Calculations with SevenNet 0.13.0, using SevenNet-l3i5, are employed to determine the share of S replaced by Te at which the distance to the site's neighbours of GeS2 (I-42d) equals 2.392 Å to within 0.070 Å. Calculations are, however, available only at 0, 3.12, 5 and 12.5 %, so the answer must be drawn from these settings alone.

Starting at 3.12 %, one obtains 2.582 Å.

The value exceeds the target. Since one run alone does not reveal the direction of change, a further calculation is performed at 0 %, yielding 2.251 Å. The available settings do not permit the target to be met. The results for 0 % and 3.12 %, which are neighbours, lie on either side of 2.392 Å, yet each misses it by more than the tolerance. 0 % gives the closest value, 2.251 Å. A straight line between the two results crosses the target at around 1.3 %.